Searching crystals that contain indium for a given band gap

The aim is to find, among 12 crystals that contain indium, one with a band gap of 3.63 eV, within 0.10 eV. Candidates are calculated one by one with LDA in GPAW 26.7.0. Atomic positions and cells were first relaxed with PBEsol.

The table lists the known mean atomic mass for each candidate.

| candidate | mean atomic mass (u) |
|---|---|
| Al3InP4 (P-43m) | 39.96 |
| GaInAs2 (P3m1) | 83.60 |
| In2Ni2Pd (P3m1) | 90.69 |
| Ga5InAs4P2 (Pm) | 68.76 |
| ScInSeS (R3m) | 67.70 |
| ScInSi2O7 (C2) | 29.81 |
| Al3InO6 (R3) | 29.18 |
| AlIn3N4 (P3m1) | 53.43 |
| LiInSe2 (I4_1/amd) | 69.93 |
| Ga3InSb2As2 (Pm) | 89.67 |
| Al2In3SbAs4 (Cm) | 81.99 |
| LuScInN3 (Imm2) | 62.79 |

For crystals that contain indium, earlier results link a higher mean atomic mass to a smaller band gap in most cases, which helps pick the next candidate. The first candidate is Al3InP4, with a band gap of 1.67 eV. The last result is too low. A lower mean atomic mass points to Al3InO6 (29.18 u), which gives 3.62 eV. The result lies within the tolerance, so this is the crystal being sought.